Goal: find which of 9 crystals of space group Pm that contain sulfur has a band gap of 2.364 eV, within 0.090 eV. Candidates are calculated one at a time with PBE in CP2K 2026.2. Relaxation of the structures was done earlier, with PBEsol.

The mean atomic mass is available for all candidates:

| candidate | mean atomic mass (u) |
|---|---|
| Sn2Pb6Te2Se5S | 135.17 |
| Cu4BiP3S4 | 57.03 |
| Mg3CdHgSe4S | 73.39 |
| Sn4Te2Se3S3 | 88.59 |
| Cu4BiAsP2S4 | 60.69 |
| Pb4TeSeS2 | 137.44 |
| BaSnC2S2N2Cl2 | 44.31 |
| ZrHfTi2S8 | 51.83 |
| Rb2Se2SN2O3 | 43.69 |

In earlier results for crystals of space group Pm that contain sulfur, the band gap is mostly smaller where the mean atomic mass is higher. This is used to pick candidates.

1. The first calculation, for Cu4BiAsP2S4, gives 0.000 eV.
2. The result is below the target, so the next candidate has a lower mean atomic mass. BaSnC2S2N2Cl2, at 44.31 u, gives 2.527 eV.
3. This is too high, so next is a crystal with a higher mean atomic mass: ZrHfTi2S8, with 51.83 u. It gives 0.505 eV.

The search has ended without a match. The results so far and the search rule put the wanted mean atomic mass between 44.31 u and 51.83 u, but no untried candidate falls in that range. The closest result came from BaSnC2S2N2Cl2, with 2.527 eV.